We search 12 crystals that contain barium for a band gap of 3.610 eV, within 0.100 eV, with one LDA calculation in GPAW per candidate. The table lists the volume per atom of each candidate from previous calculations.

```
candidate      structure  volume per atom (Å³)
Ba2TiSbS6          P-3m1                  23.0
BaSrHfTiO6         F-43m                  12.8
BaSrTiSnO6          Pmmm                  12.6
Ba2Hg             I4/mmm                  40.7
Ba4Sc2TaNbO12     I4/mmm                  13.4
Ba2LaSbS6          Fm-3m                  26.5
Ba2TaAlO6          Fm-3m                  12.3
BaLiP              P-6m2                  23.9
Ba2TaBiO6          Fm-3m                  15.3
Ba4HfSnO8           C2/m                  15.9
BaSe3            P-42_1m                  26.1
BaMg2Si2          I4/mmm                  22.6
```

For crystals that contain barium, earlier results indicate that the band gap is mostly smaller where the volume per atom is larger. This guides the choice. First, BaSrTiSnO6 is calculated, giving 2.865 eV. Since the result is too low, we turn to a smaller volume per atom and take Ba2TaAlO6 (12.3 Å³). It gives 3.626 eV. This is the crystal sought, and the search ends.